One at a time, 9 crystals of space group Cm are calculated with r2SCAN in GPAW until one shows an effective hole mass of 0.634 mₑ, within 0.020 mₑ.

The band gap of each candidate is known from earlier calculations and is listed below.

| candidate | band gap (eV) |
|---|---|
| Si7SnC8 | 1.992 |
| Si3Ge2Sn | 0.302 |
| Zn3CdO4 | 0.744 |
| Cd3HgS4 | 1.086 |
| Ba2SrTi3O9 | 2.553 |
| Y2AlIn3N6 | 0.913 |
| Tl3AsSeS2 | 1.226 |
| Cd7Te5SeS | 0.921 |
| Cd6SeS5 | 1.427 |

Among crystals of space group Cm, a larger band gap has mostly gone with a larger effective hole mass in earlier results, and this guides the search.

For Ba2SrTi3O9, the first candidate, the result is 1.192 mₑ. With the result above the target, Cd6SeS5 is chosen for its smaller band gap of 1.427 eV. It gives 0.406 mₑ. Taking a straight line through the last two results, a band gap of about 1.754 eV should meet the target. This makes Si7SnC8, at 1.992 eV, the next choice, and it gives 0.682 mₑ. The search ends here without a suitable crystal. Its guiding rule, applied to the results obtained so far, points to a band gap between 1.427 eV and 1.992 eV, yet no remaining candidate lies in this interval. Closest was Si7SnC8, with 0.682 mₑ.